### Biaxial strain in the (001) plane as a means of setting the density of InCuGeSe4 (I-4)

The aim is to find, by calculation with PBE+D3(BJ) in CP2K, the biaxial strain in the (001) plane for which the density of InCuGeSe4 (I-4) equals 5.43 g/cm³ within 0.01 g/cm³. Calculations are available at -2, -1, 0, +1 and +2 % and at no other settings.

The first run, at 0 %, gives 5.34 g/cm³. With the current result too low, the next step follows from the fact that stretching a crystal usually lowers its density. That step is -2 %, and its value is 5.43 g/cm³. That is close enough to the target of 5.43 g/cm³, so no further run is needed.